Choice of the biaxial strain in the (10-10) plane for a prescribed mean nearest-neighbour distance of InN (wurtzite)

The target is a mean nearest-neighbour distance of 2.1760 Å ± 0.0010 Å for InN (wurtzite). The biaxial strain in the (10-10) plane is varied and each setting is evaluated with PET-OMat-S in UPET. Calculations are available only at the following settings: -3, -2, -1 and 0 %.

At -3 %, the initial calculation yields 2.1614 Å. The result so far is too low. Given that stretching a crystal usually moves its atoms apart, -2 % is chosen next and yields 2.1683 Å. The linear estimate is -0.9 %. The nearest setting, -1 %, is calculated next and gives 2.1760 Å. This agrees with the target within the tolerance. The search ends after three runs.